A crystal with a set ionisation energy among films that contain gallium

One at a time, 10 films that contain gallium are calculated with PBEsol in GPAW until one reaches an ionisation energy of 4.555 eV, within 0.050 eV.

From earlier calculations, the candidates have the following mean nearest-neighbour distances:

| candidate | crystal structure | film | mean nearest-neighbour distance (Å) |
|---|---|---|---|
| AlGa2In2As5(010) | Cm | 4.1 Å | 2.45 |
| GaInSeS(100) | Pmn2_1 | 3.9 Å | 2.47 |
| AlGa2As2P(11-20) | P3m1 | 4.0 Å | 2.36 |
| AlGa4As5(010) | Cm | 8.1 Å | 2.45 |
| GaAgAsBr(010) | Cc | 4.2 Å | 2.44 |
| GaIn2BiSb2(010) | Imm2 | 9.2 Å | 2.76 |
| SrAlGaSe4(100) | P4/nbm | 15.3 Å | 2.52 |
| Li2Ga2Se3S(010) | Cm | 5.9 Å | 2.35 |
| GaInSbAs(11-20) | P3m1 | 6.4 Å | 2.56 |
| GaIn2Sb3(100) | Imm2 | 9.0 Å | 2.70 |

Among films that contain gallium, earlier results link a larger mean nearest-neighbour distance to a lower ionisation energy in most cases. The search uses this.

The first candidate is GaInSbAs(11-20), with an ionisation energy of 4.940 eV.

The value exceeds the target, which points to a larger mean nearest-neighbour distance. GaIn2Sb3(100), with 2.70 Å, gives 4.575 eV.

This crystal is the one sought, and the search ends.